Biaxial strain in the (010) plane as a handle on the mean nearest-neighbour distance of BaSrHN (Cm)

Using PBEsol in VASP, we vary the biaxial strain in the (010) plane for BaSrHN (Cm) until its mean nearest-neighbour distance comes to 2.6151 Å, within 0.0020 Å. Only the settings -2, -1, 0, +1 and +2 % are available for runs.

We start at −1 % and obtain 2.6019 Å. The value so far is too low. Since stretching a crystal usually moves its atoms apart, the next run uses 0 %, which gives 2.6145 Å. That is within the tolerance, which ends the search after two runs.